## On the choice of biaxial strain in the (110) plane for a given density of YO (zinc blende)

The aim is to find the biaxial strain in the (110) plane at which the density of YO (zinc blende) reaches 4.65 g/cm³, within 0.01 g/cm³. This is determined by a series of PBE calculations in SIESTA. Calculations are available only at the following settings: -2, -1, 0, +1 and +2 %.

The first run, at 0 %, gives 4.71 g/cm³.
So far the value is too high. It is known that stretching a crystal usually lowers its density. The search therefore moves to +1 %, and the result is 4.66 g/cm³.
This agrees with the target of 4.65 g/cm³ within the tolerance, and the search ends after two runs.